Among 13 films that contain tin, we look for an ionisation energy of 7.8 eV within 0.1 eV, running PBE calculations in GPAW for one candidate at a time. Earlier calculations provide the mean nearest-neighbour distance of each candidate, listed below.

```
candidate,crystal structure,film,mean nearest-neighbour distance (Å)
CdSn2Te2Se(010),P2_1/m,8.8 Å,2.8273
GeSnSe2(11-20),R3m,4.1 Å,2.6553
Cs2SnI6(111),Fm-3m,13.9 Å,3.1777
Ge2SnTe3(010),Cm,6.5 Å,2.7667
Cu2SnS3(010),Cc,5.8 Å,2.3066
Ge5SnC2(11-20),–,"7 Å, Sn at the surface",2.1237
SnPb2SeS2(11-20),P3m1,6.4 Å,2.6545
SnSiO4(110),I4_1/amd,9.3 Å,1.7417
SnPb2TeS2(11-20),P3m1,8.7 Å,2.7558
ZnSnN2(11-20),R3m,8.5 Å,2.0081
SnO2(001),–,"8 Å, Sn at the surface",2.0247
HfSnO4(010),Cmmm,13.8 Å,2.0377
CdSnO3(001),Pnma,5.6 Å,2.0745
```

Among films that contain tin, a larger mean nearest-neighbour distance mostly goes with a lower ionisation energy, according to earlier results. The search uses this to pick candidates. First we calculate SnPb2TeS2(11-20) and obtain 4.4 eV. The last value lies below the target, so the next candidate needs a smaller mean nearest-neighbour distance. We choose SnSiO4(110) (1.7417 Å), which gives 7.9 eV. The result identifies this crystal as the one sought, which completes the search.